This search looks for the biaxial strain in the (0001) plane at which the band gap of LiTaO3 (R-3c) equals 3.169 eV, with a tolerance of 0.010 eV. The calculations are done with PBEsol in VASP 6.6.1. No setting other than 0, +1.5, +3 and +4.5 % is available for a run.

The search begins at 0 %, which gives 3.227 eV. A value too high at the extreme setting leaves settings on one side only. Of these, +3 % comes next. Its result is 3.097 eV.

By a linear estimate from the two most recent runs, the target lies at about +1.3 %. At +1.5 %, the nearest available setting, the result is 3.172 eV. With the target at 3.169 eV, the result falls within the tolerance. The search therefore stops.